Control of the minimum direct gap of MgGa4CdO8 (F-43m) by biaxial strain in the (001) plane

PBE calculations with Quantum ESPRESSO locate the biaxial strain in the (001) plane giving MgGa4CdO8 (F-43m) a minimum direct gap of 2.08 eV (tolerance 0.02 eV). Calculations are available only at -2, -1, 0, +1 and +2 %.

We begin at 0 % and obtain 2.20 eV. This is too high, and one run does not show the direction, so a second run follows at +2 %. It gives 2.02 eV.

The linear estimate is about +1.3 %. Its nearest available setting, +1 %, returns 2.11 eV. No available setting reaches the target of 2.08 eV within tolerance. The results for the neighbours +1 % and +2 % lie on either side, with +1 % closest at 2.11 eV. A straight line between them meets the target at about +1.3 %.